The question is which share of Mg replaced by Ca gives Mg4CdO5 (Immm) a volume per atom of 11.127 Å³, within a tolerance of 0.200 Å³. Each step is a calculation with PBEsol, carried out in VASP. Because runs can only be performed at 0, 25, 50, 75 and 100 %, the question comes down to choosing among these settings.

To begin with, a run at 100 % gives 13.465 Å³.

The search began at the edge of the range, where the result turned out too high. That narrowed the options to settings on one side only, and the following run, with 50 %, gives 11.818 Å³.

A linear estimate from the last two runs points to roughly 29 %, so the next run uses the nearest available setting, 25 %, and yields 11.113 Å³.

With that, the target of 11.127 Å³ is met within the tolerance, and three runs turned out to be enough.